Question: at what share of Al replaced by Ga is the lattice parameter c of LiAlO2 (R-3m) equal to 14.4931 Å, within 0.0200 Å? Method: PBE calculations with the unnamed plane-wave code. Keep in mind that runs can be done at 0, 33.3, 66.7 and 100 % and nowhere in between.

The search begins at 33.3 %, which gives 14.4510 Å.

That is too low, and one run does not show which way to go, so we try 66.7 %. It gives 14.5401 Å. The target of 14.4931 Å lies between the results for 33.3 % and 66.7 %, yet both miss the tolerance. We therefore report 33.3 %, the closer one, with 14.4510 Å. Drawing a line between the two results, we would reach the target near 49 %.